This section identifies which of 14 crystals of space group P4/mmm reaches a volume per atom of 13.114 Å³ to within 0.200 Å³. Each candidate is calculated in turn with PBEsol in the unnamed code. Below, each candidate is listed with its known mean atomic mass.

```
candidate  mean atomic mass (u)
VPb2AsO6                     64
TiNbCN                       42
Al5Co4Ru                     47
ZnCdCu2O4                    46
ScGaN2                       36
ZrAg5                       105
TaNbSi4                      64
Al2CoCu                      44
Ca3MgO4                      26
TaAlCu2                      84
AlCu2W                       84
BaTi2SnO6                    45
AlCu                         45
Ti2NiMo                      63
```

For crystals of space group P4/mmm, earlier results indicate that the volume per atom is mostly larger where the mean atomic mass is higher. This trend guides the search.

The calculation begins with TiNbCN and yields 10.232 Å³. This is below the target, so a crystal with a higher mean atomic mass is next: AlCu2W, with 84 u. It gives 12.986 Å³. This matches the target of 13.114 Å³, so the search ends with this crystal.